We look among 9 sheets that contain gallium for an electron affinity of 3.86 eV, within 0.02 eV. The electron affinity is computed for a single candidate at a time, using PBE in the unnamed code. Past calculations have worked out the band gap for each of these crystals. The table below collects them.

| candidate | band gap (eV) |
|---|---|
| GaSbTe2Se | 0.7 |
| Ga4SeS5 | 2.1 |
| GaTe | 1.4 |
| GaBiTe2Se | 1.0 |
| GaCl3 | 3.9 |
| GaIn3Te2SeS | 1.3 |
| AlGaSeS | 2.2 |
| Ga2In2Te2SeS | 1.2 |
| Al7GaTe2Se2S4 | 1.5 |

A rule of thumb guides the next pick. In earlier results for sheets that contain gallium, those with a larger band gap mostly have a smaller electron affinity.

First up is Ga2In2Te2SeS, with an electron affinity of 4.31 eV. To bring the value down, we need a larger band gap. AlGaSeS has 2.2 eV and gives 3.83 eV. Fitting a straight line to the last two results gives a band gap of about 2.1 eV. So Ga4SeS5 is next, at 2.1 eV. Its result is 3.76 eV. The rule of thumb fails for Ga4SeS5. Its result lies further off. Clearly the band gap is not the only factor, so the search goes on. To bring the value up, we need a smaller band gap. Al7GaTe2Se2S4 has 1.5 eV and gives 3.87 eV. That matches the target of 3.86 eV. The search ends here, after four runs.